# Candidates from sheets that contain tellurium for a required minimum direct gap

Aim: among 12 sheets that contain tellurium, find one with a minimum direct gap of 1.54 eV (tolerance 0.04 eV). Each candidate is calculated in turn with LDA, using SIESTA 5.4.2. Previously calculated mean nearest-neighbour distance per candidate:

```
candidate                     form  mean nearest-neighbour distance (Å)
As2Te3                single layer                               2.7424
InSnBiTe4             single layer                               3.0185
MoTe4Br                   2 layers                               2.7732
BaBi2Te4              single layer                               3.1601
W2TeS3                    2 layers                               2.4429
WTeSe                     2 layers                               2.5965
W2MoTe6               single layer                               2.7172
GaTe                      4 layers                               2.5344
ScSbTe3    turned 180°, Te over Te                               2.9042
GaInTe2               single layer                               2.6630
InTe       turned 180°, Te over In                               2.7844
Bi2Te3                    3 layers                               3.0891
```

Guide for the search: among sheets that contain tellurium, the mean nearest-neighbour distance and the minimum direct gap have mostly moved in opposite directions in earlier results, a larger mean nearest-neighbour distance going with a smaller minimum direct gap.

The first crystal calculated is GaInTe2, giving 1.45 eV. That is below the target. Moved to a smaller mean nearest-neighbour distance with WTeSe, at 2.5965 Å. Result: 1.16 eV. The result for WTeSe runs counter to the rule and away from the target, which shows the mean nearest-neighbour distance is not all that matters. The search goes on. Going to a smaller mean nearest-neighbour distance because the value is too low: W2TeS3, mean nearest-neighbour distance 2.4429 Å, result 1.53 eV. Match found: this is the crystal that was looked for. Search closed.